# Which of the crystals that contain tellurium meets a target maximum zone-centre phonon frequency without LO shift

Among 12 crystals that contain tellurium, one with a maximum zone-centre phonon frequency without LO shift of 651 cm⁻¹, within 2 cm⁻¹, is sought. Each candidate gets a separate PBE+D3(BJ) calculation in CP2K 2026.2. The volume per atom of every candidate is known from earlier calculations:

<table>
<tr><th>candidate</th><th>structure</th><th>volume per atom (Å³)</th></tr>
<tr><td>HgPbTeSe</td><td>R3m</td><td>38.203</td></tr>
<tr><td>Bi2Sb2Te3Se3</td><td>Pm</td><td>30.092</td></tr>
<tr><td>CdHgTeSe</td><td>R3m</td><td>32.301</td></tr>
<tr><td>AgTe</td><td>zinc blende</td><td>30.880</td></tr>
<tr><td>BiSbTe2Se</td><td>P2/m</td><td>31.160</td></tr>
<tr><td>Cd4Te3Se</td><td>P-43m</td><td>33.540</td></tr>
<tr><td>Sb2TeSe2</td><td>R-3m</td><td>28.099</td></tr>
<tr><td>ZnPbTe2</td><td>P-4m2</td><td>36.939</td></tr>
<tr><td>Sb2TeSe2</td><td>R3m</td><td>28.215</td></tr>
<tr><td>LaInTe3</td><td>P3m1</td><td>37.513</td></tr>
<tr><td>CdTe</td><td>zinc blende</td><td>35.168</td></tr>
<tr><td>TeO3</td><td>R-3c</td><td>12.294</td></tr>
</table>

For crystals that contain tellurium, earlier results show volume per atom and maximum zone-centre phonon frequency without LO shift mostly moving in opposite directions. A larger volume per atom therefore points to a lower maximum zone-centre phonon frequency without LO shift.

The search starts with AgTe, which gives 152 cm⁻¹.

Too low, so the search moves to a smaller volume per atom and takes TeO3 (12.294 Å³), which yields 650 cm⁻¹.

This crystal is the one sought, and the search ends.